We are looking among 10 crystals that contain hafnium for one with a formation energy of -1.9531 eV/atom, to within 0.1000 eV/atom. Each candidate is calculated separately with LAK in VASP.

We have the mean atomic mass for all candidates in hand. Here it is.

| candidate | structure | mean atomic mass (u) |
|---|---|---|
| HfTi2Pb3O9 | P4mm | 69.3 |
| BaSrZrHfO6 | F-43m | 59.1 |
| HfW2MoSi5 | Cm | 86.9 |
| Hf3WO8 | C222 | 70.6 |
| HfTiSn2O6 | Amm2 | 56.0 |
| HfV2C3 | P-3m1 | 52.7 |
| NaLaHfTiO6 | F-43m | 48.4 |
| Hf5C2N3 | R-3m | 95.8 |
| SrHfS3 | cubic perovskite | 72.5 |
| ZrHf2TiO8 | P-42m | 52.0 |

Earlier results tell us that for crystals that contain hafnium, the formation energy is mostly higher when the mean atomic mass is higher. That guides the choice here.

Our first calculation is for ZrHf2TiO8: -3.7451 eV/atom.

To bring the value up we choose a higher mean atomic mass: SrHfS3 has 72.5 u and gives -1.9716 eV/atom.

The result lies within the tolerance, so this crystal is the one we wanted.